At which pressure does the change in volume per atom of PbTe (rock salt) reach −2.08 %, within 0.10 %? This is answered here by calculations with PBEsol in VASP. Calculations are available only at the following settings: 0.5, 1, 1.5 and 2 GPa.

At 2 GPa, the starting point, the result is −4.00 %. Run one used an extreme setting and fell short of the target. With only one direction left to try, 1.5 GPa came next and gave −3.07 %. A straight line through the last two runs reaches the target at about 0.97 GPa. The nearest available setting is 1 GPa, which gives −2.12 %. That result is close enough to the target of −2.08 %, and no further runs are needed.